Question: at what strain along [1-100] under uniaxial stress is the band gap of MoN2 (P6_3/mmc) equal to 1.452 eV, within 0.007 eV? Method: HSE06 calculations with VASP 6.6.1. Before these calculations, the structures had been relaxed with a different method, r2SCAN. Only the settings 0, +0.8, +1.6 and +2.4 % are available for runs.

A first run at 0 % gives 1.594 eV.
The first result, taken at an end of the range, was too high. That leaves settings on one side only, so we go on with +0.8 %, which yields 1.552 eV.
A linear estimate from the last two runs points to about +2.70 %, so we run at +2.4 %, the closest setting, and get 1.456 eV.
The result is within the tolerance, so no more runs are needed. The search took three runs.